# Searching among single layers that contain oxygen for a target maximum atomic spin moment

Task: among 9 single layers that contain oxygen, find one with a maximum atomic spin moment of 2.1 μB to within 0.1 μB. Candidates are calculated one after another with PBEsol in Quantum ESPRESSO. For a start, here is the mean nearest-neighbour distance of each candidate from earlier calculations.

```json
[
  {"candidate": "CuSn3O4", "mean nearest-neighbour distance (Å)": 2.051},
  {"candidate": "TiMnBr2O2", "mean nearest-neighbour distance (Å)": 2.159},
  {"candidate": "V2NiO6", "mean nearest-neighbour distance (Å)": 1.718},
  {"candidate": "TiNiBr2O2", "mean nearest-neighbour distance (Å)": 2.127},
  {"candidate": "CrClO", "mean nearest-neighbour distance (Å)": 2.080},
  {"candidate": "Cd2FeO6", "mean nearest-neighbour distance (Å)": 1.911},
  {"candidate": "CrIO", "mean nearest-neighbour distance (Å)": 2.197},
  {"candidate": "FeCoO4", "mean nearest-neighbour distance (Å)": 1.856},
  {"candidate": "TiCoBr2O2", "mean nearest-neighbour distance (Å)": 2.124}
]
```

For single layers that contain oxygen, past results show mean nearest-neighbour distance and maximum atomic spin moment mostly rising together: a larger mean nearest-neighbour distance, a larger maximum atomic spin moment. That steers the search.

The first run is CrIO, giving 2.4 μB. Since the value exceeds the target, the next candidate is TiMnBr2O2, whose mean nearest-neighbour distance is smaller at 2.159 Å. Its result is 3.9 μB. The result for TiMnBr2O2 goes against the guide, so there is more at play than mean nearest-neighbour distance. We keep going. Since the value exceeds the target, the next candidate is FeCoO4, whose mean nearest-neighbour distance is smaller at 1.856 Å. Its result is 1.9 μB. The linear estimate points to a mean nearest-neighbour distance of about 1.886 Å. Closest among the rest is Cd2FeO6, with 1.911 Å. Result: 2.1 μB. So this crystal is the one the search was after. Done after four runs.